Sought is the one among 12 crystals of two elements whose mean nearest-neighbour distance equals 2.3646 Å within 0.0200 Å. Each candidate is calculated in turn with PET-OMAD-S using UPET. Known values of mean atomic mass for all candidates:

| candidate | mean atomic mass (u) |
|---|---|
| Li2Cd5 (P4/mbm) | 82.28 |
| Cu5Pt (C2/m) | 85.47 |
| BBr3 (P6_3/m) | 62.63 |
| MgB2 (P6/mmm) | 15.31 |
| Ag3Pt (P6_3/mmc) | 129.67 |
| HfNi2 (cubic Laves) | 98.63 |
| CrSi2 (P6_422) | 36.06 |
| Si5Ge3 (P-43m) | 44.79 |
| TiTa (R-3m) | 114.41 |
| Ga3Ni2 (P-3m1) | 65.31 |
| SiSn2 (Imm2) | 88.50 |
| RuSb4 (P-1) | 117.62 |

In earlier results for crystals of two elements, those with a higher mean atomic mass were mostly the ones with a larger mean nearest-neighbour distance. This is used to pick the next candidate.

Starting with Li2Cd5, the calculation gives 2.9125 Å. With the value above the target, MgB2 is tried next for its lower mean atomic mass of 15.31 u. The result is 2.0089 Å. The last two results, joined by a straight line, point to a mean atomic mass of about 41.67 u. Taking Si5Ge3 (44.79 u), the closest remaining, gives 2.3729 Å. This is the crystal that was looked for, and the search ends here.